This search fixes the pressure for which BN (wurtzite) reaches a volume per atom of 5.813 Å³, give or take 0.007 Å³. Calculations: PBEsol, VASP. The setup allows runs at 0, 2.5, 5, 7.5 and 10 GPa and at no other settings.

The run at 0 GPa gives 5.886 Å³. So far the value is too high, and pressure lowers the volume per atom. This points to 2.5 GPa as the next setting. It gives 5.848 Å³. Drawing a straight line through the last two points puts the target near 4.8 GPa. At 5 GPa, the nearest option, we obtain 5.812 Å³. The value is close enough to 5.813 Å³, so the search closes after three runs.